Here is a search problem. For Mn2Sn (P6_3/mmc), at which biaxial strain in the (0001) plane does the net spin moment per atom come to 1.995 μB within 0.007 μB? The runs use PBEsol in VASP. Keep in mind that results can be obtained for -2, -1, 0, +1 and +2 % only, so those are the settings we can check.

We start at 0 %. The result is 1.946 μB. Since the result is too low and one point says nothing about the trend, we also try −2 %. This gives 1.790 μB. Using a linear estimate through the last two points gives about +0.6 %. The nearest setting is +1 %, and there the value is 1.981 μB. The last step went the right way but not far enough, so we go further to +2 %. This gives 1.998 μB. This meets the target of 1.995 μB within the tolerance, which took four runs in all. Interpolated between the calculated points, the exact value of 1.995 μB falls near +1.82 %.